Using PW91 in VASP, calculate the formation energy of 11 crystals that contain niobium one by one until one comes to -3.087 eV/atom within 0.100 eV/atom.

The candidates and their volumes per atom, known from earlier runs:

```
candidate,volume per atom (Å³)
NbW5 (Cmmm),16.49
Ba2ScNbO6 (P4/mmm),14.52
NbSi2 (I4/mmm),14.99
Nb2Al (P6_3/mmc),17.32
TaNbSi (P3m1),17.80
Nb2CuRu (P4/mmm),15.85
LiNbF6 (R-3),15.58
Mg2ScNbO6 (P4/mmm),12.92
NbPt (NiAs type),19.47
Ca2ScNbO6 (P4/mmm),13.29
Nb3In (Pm-3n),18.88
```

Within crystals that contain niobium, earlier results suggest that a larger volume per atom mostly means a higher formation energy. Candidates picked with that in mind.

First candidate: TaNbSi, formation energy -0.042 eV/atom. The value is too high, so the next pick has a smaller volume per atom. Ca2ScNbO6, with 13.29 Å³, gives -3.033 eV/atom. This is the crystal sought (target -3.087 eV/atom). Search stopped after two runs.